From 11 crystals that contain cobalt, a crystal is to be identified whose minimum direct gap is 1.078 eV, within 0.030 eV. The minimum direct gap is obtained one candidate at a time from PBE calculations in the unnamed code.

The table below lists the mean atomic mass of each candidate, which is already known.

| candidate | structure | mean atomic mass (u) |
|---|---|---|
| LiCoO2 | R-3m | 24.47 |
| CoP2 | P2_1/c | 40.29 |
| ScCoO3 | R-3c | 30.38 |
| CoCO3 | R-3c | 23.79 |
| CoAgO2 | P6_3/mmc | 49.70 |
| MgCo2O4 | Pmmn | 29.45 |
| V2MnCoSb2 | R3m | 76.55 |
| CdCo2O4 | Pmmn | 42.04 |
| CoSb3 | Im-3 | 106.05 |
| V2MnCoAs2 | R3m | 60.93 |
| CaCo2O4 | Pmmn | 31.71 |

Among crystals that contain cobalt, the minimum direct gap has in earlier results mostly fallen as the mean atomic mass rises, and the search is guided accordingly. Starting with CoAgO2, the calculated minimum direct gap is 0.469 eV. The value is too low. Taking LiCoO2 next, whose mean atomic mass is 24.47 u and thus lower, gives 1.077 eV. The result matches the target of 1.078 eV within the tolerance, so this crystal is the one looked for, found after two runs.